# Tuning the band gap of Al2SeS (P3m1) by biaxial strain in the (0001) plane

Question: at which biaxial strain in the (0001) plane does the band gap of Al2SeS (P3m1) reach 2.266 eV, within 0.020 eV? Calculations with GLLB-SC in GPAW are used to answer it. Relaxation of the crystal structures had been carried out with r2SCAN+D3(BJ) beforehand. Only the following settings can be checked: 0, +1.5, +3 and +4.5 %.

At +3 %, the starting point, the result is 2.156 eV. Too low. With only one point the direction is unclear, so +4.5 % was tried next, giving 2.066 eV.

A straight line through the last two runs reaches the target at about +1.2 %. The nearest available setting is +1.5 %, which gives 2.263 eV. The result meets the target (2.266 eV) within tolerance. Search complete.